**Finding the thickness of a film with (11-20) faces at which BP (wurtzite) reaches a target electron affinity**

At which thickness of a film with (11-20) faces does the electron affinity of BP (wurtzite) reach 5.58 eV, within 0.06 eV? Calculations with PBE+D4 in CP2K answer this. Runs can only be done at 4.8, 8, 11.2 and 14.4 Å. Nothing in between is available.

At 11.2 Å, the first calculation yields 4.58 eV. With the value too low and no trend from one run, the next calculation at 14.4 Å gives 4.48 eV.

The value moved away from the target. Turning to the other side, at 8 Å, gives 4.61 eV. The value moved toward the target without reaching it. Going further, to 4.8 Å, gives 5.60 eV. The target of 5.58 eV is met within the tolerance, and the search finishes after four runs.